Target: a mean nearest-neighbour distance of 2.5160 Å, within 0.0300 Å. Candidates: 10 crystals of space group P-4m2. Method: PET-MAD-S 1.6 in UPET 0.3.1, one candidate at a time.

Candidates and their known mean atomic mass:

```
candidate   mean atomic mass (u)
Si3C                        24.1
La2CuHgSb4                 128.6
SiSn2C                      69.4
B4Sb3As                     60.4
GePb3                      173.6
RbTiCuN2                    45.0
Co2NF                       37.7
InBAsP                      57.9
GeSn2C                      80.5
ScGaN2                      35.7
```

In earlier results for crystals of space group P-4m2, the mean atomic mass and the mean nearest-neighbour distance mostly rise together. A higher mean atomic mass points to a larger mean nearest-neighbour distance. This guides the search.

Candidate 1 is B4Sb3As, with a result of 2.2096 Å. The result is below the target. Next is GeSn2C, whose mean atomic mass is higher, at 80.5 u. It gives 2.3490 Å. This falls short. The next candidate, La2CuHgSb4, has a higher mean atomic mass of 128.6 u. Its result is 3.0455 Å. The search ends without a match. Based on the results so far and the search rule, the wanted crystal should have a mean atomic mass between 80.5 u and 128.6 u. No untried candidate has a mean atomic mass in that range. The closest result was for GeSn2C, with 2.3490 Å.